The task is to find which of 12 films that contain cobalt has a net spin moment per atom of 0.84 μB, within 0.08 μB. The net spin moment per atom is calculated for one candidate at a time with r2SCAN in the unnamed code. The input structures were relaxed with PBEsol prior to this work.

Values of density of states near the Fermi level for each candidate, from earlier calculations, are listed below.

```
candidate        crystal structure                     film  DOS within 0.2 eV of the Fermi level (states/eV per atom)
CoCu(001)                     P2/m                   12.1 Å                                                       0.50
TiAlCo(001)                      –   8 Å, Ti at the surface                                                       0.75
ThCo2As2(100)               P4/nmm                    6.2 Å                                                       0.50
MnFe2Co(110)                P4/mmm                    5.9 Å                                                       0.75
MnAlInCo(110)                    –   8 Å, In at the surface                                                       0.60
Al2CoCu(110)                     –  10 Å, Al at the surface                                                       0.34
FeCoNi(010)                      –   9 Å, Fe at the surface                                                       0.89
MnCoTeC(100)                Pmn2_1                    8.8 Å                                                       0.42
FeCo(001)                     Imma                    7.9 Å                                                       0.55
La2Co3(110)                   Cmce                    4.3 Å                                                       0.68
Fe2Co3NiIr(100)                  –  10 Å, Ir at the surface                                                       0.81
Al2Co3Ag(001)                    –  12 Å, Ag at the surface                                                       0.70
```

Earlier results for films that contain cobalt show that those with a higher density of states near the Fermi level mostly have a larger net spin moment per atom. This guides the choice of candidates.

ThCo2As2(100) is calculated first and gives 0.29 μB. Too low. Moving to a higher density of states near the Fermi level, the next run is MnAlInCo(110) (density of states near the Fermi level 0.60 states/eV per atom), with a result of 0.85 μB. This crystal is the one sought, and the search ends.